I want the biaxial strain in the (001) plane at which ZnTe (zinc blende) has a minimum direct gap of 1.601 eV, to within 0.020 eV. To find it, I run HSE06 calculations in PySCF 2.15.1. The structures used here had already been relaxed with PBE. Runs are only possible at 0, +1.2, +2.4 and +3.6 %.

My first calculation is at 0 %, and the result is 1.736 eV. Starting from the extreme setting gave a value that is too high, so I move inward to +2.4 %. The result is 1.496 eV. I draw a straight line through the last two results. It meets the target near +1.4 %, so I run at +1.2 %, the closest setting, and get 1.613 eV. This satisfies the tolerance, so no further run is needed.